At what strain along [110] under uniaxial stress does the transverse strain of CaBr2 (rutile) come to -0.21 %? A result within 0.04 % is accepted, and each run is made with PBEsol in VASP 6.6.1. Calculations can be carried out at the following settings only: -2, -1, +1 and +2 %.

The search is begun at -2 %, where 0.43 % is found. It is known that a crystal that is stretched in one direction usually shrinks across it. With the current value too high, the setting is therefore moved to +1 %, and -0.20 % is obtained. The target of -0.21 % is thus met within the tolerance, and the search is complete after two runs.